### Locating a crystal with a specified effective electron mass among crystals of space group R-3m that contain nitrogen

Calculations with LAK in VASP 6.6.1 were made, one candidate at a time, to find which of 9 crystals of space group R-3m that contain nitrogen reached an effective electron mass of 0.110 mₑ, within 0.010 mₑ.

Earlier calculations had provided the band gap for every candidate. These values are given in the following table.

| candidate | band gap (eV) |
|---|---|
| Li4BrN | 2.5 |
| Sc2Ga2InN5 | 2.3 |
| In3BN4 | 0.6 |
| YGaN2 | 2.2 |
| Li4IN | 2.4 |
| Y6ScInN8 | 1.0 |
| Sc2InB2N5 | 0.9 |
| Y2Sc2InN5 | 1.2 |
| GaIn3N4 | 0.9 |

For crystals of space group R-3m that contain nitrogen, a larger band gap had mostly coincided with a larger effective electron mass in earlier results, so candidates were selected with this in mind.

For the first candidate, Sc2InB2N5, the calculation gave an effective electron mass of 0.336 mₑ.

To bring the value down, the search moved to a smaller band gap: In3BN4, with 0.6 eV, gave 0.114 mₑ.

It was thus the crystal the search had aimed at, and no further candidates were examined.